Which biaxial strain in the (111) plane gives CdTe (zinc blende) the wanted in-plane stress

Target: an in-plane stress of 1.4 GPa ± 0.1 GPa for CdTe (zinc blende), by adjusting the biaxial strain in the (111) plane. Calculations: r2SCAN, VASP. The calculations can be run at -2, -1, +1 and +2 % and at no other settings.

At -2 %, the calculation gives -1.5 GPa.
The current result is too low, and more stretching needs more tensile stress. The search therefore moves to +1 % and obtains 0.7 GPa.
A linear estimate from the last two points puts the target near +2.0 %. We run at +2 %, the closest setting, and get 1.4 GPa.
With 1.4 GPa at +2 %, the target of 1.4 GPa is reached after three runs.

Below is the full list of runs described above, in chronological order.

<table>
<tr><th>strain (%)</th><th>in-plane stress (GPa)</th></tr>
<tr><td>-2</td><td>-1.5</td></tr>
<tr><td>1</td><td>0.7</td></tr>
<tr><td>2</td><td>1.4</td></tr>
</table>